This section describes a search among 14 films with (100) faces for a band gap of 1.57 eV, allowing 0.10 eV. Candidates are calculated one at a time with HSE06 in the unnamed code. We begin from the mean nearest-neighbour distance of the candidates, taken from earlier calculations and given in the table that follows.

```
candidate         crystal structure    film  mean nearest-neighbour distance (Å)
SrAlGaS4(100)                P4/nbm  11.0 Å                               2.3798
Ba2ZrO4(100)                 I4/mmm   4.2 Å                               2.1808
Ba2Cu2O3(100)                  C2/m  12.9 Å                               1.9842
SrO2(100)                      Cmcm  10.3 Å                               1.8027
Ca2PtO4(100)                   Pbam  14.3 Å                               2.0892
LaBiTeO2(100)                  I4mm   6.1 Å                               2.4366
Zn4CdTeSe4(100)                Imm2   8.2 Å                               2.4607
Mg2CdSeS2(100)               Cmc2_1  18.5 Å                               2.4572
Mg2AlAgS4(100)                I-42m  14.2 Å                               2.3122
Sr2TiO4(100)                 I4/mmm   3.9 Å                               2.0375
MgZn2Hg2Te5(100)              I-4m2   6.7 Å                               2.6978
AlCu2BS4(100)                   I-4   7.6 Å                               2.0262
Ag2SnSeS2(100)               Cmc2_1   6.1 Å                               2.4096
Sn2Te5(100)                    C2/m  11.7 Å                               2.8370
```

To guide the choice, we rely on earlier results for films with (100) faces: in these, a larger mean nearest-neighbour distance is mostly found together with a smaller band gap. Our first calculation is for Mg2AlAgS4(100), and the result is 2.50 eV. Too high. Following the rule of thumb, we move to a larger mean nearest-neighbour distance and calculate Zn4CdTeSe4(100) (2.4607 Å), which gives 2.43 eV. The result lies above the target, and we therefore turn to a crystal with a larger mean nearest-neighbour distance: MgZn2Hg2Te5(100), whose mean nearest-neighbour distance is 2.6978 Å. It gives 1.66 eV. This is close enough to the target of 1.57 eV, so this is the crystal we set out to find.